Our task is to find a crystal. It should have a longitudinal speed of sound of 6.78 km/s, within 0.09 km/s. The candidates are 8 crystals of space group Fm-3m, and we calculate them one by one with rigid-ion Morse in LAMMPS 22 Jul 2025.

The table below lists the mean atomic mass of every candidate. These values are already known.

```
candidate  mean atomic mass (u)
Sr2ZrTiO6                  41.0
Sr6GeO8                    48.4
Ca2TiSnO6                  34.3
Sr2ZrSnO6                  48.1
BaSrTi2O6                  41.7
Ca6GeO8                    29.4
Ba6GeO8                    68.3
Ba2ZrTiO6                  51.0
```

Here is a useful pattern from earlier results. Among crystals of space group Fm-3m, the longitudinal speed of sound is mostly lower when the mean atomic mass is higher. This guides the search.

The first candidate is Ba6GeO8. Its longitudinal speed of sound comes out as 4.42 km/s.

The result is below what we want. We turn to Sr2ZrSnO6, which has a lower mean atomic mass of 48.1 u. Its calculation gives 7.14 km/s.

A straight line through the last two results puts the target at a mean atomic mass of about 50.8 u. Of the remaining candidates, Ba2ZrTiO6 comes nearest (51.0 u), and it gives 6.84 km/s.

This crystal is the one we wanted. The search ends after three runs.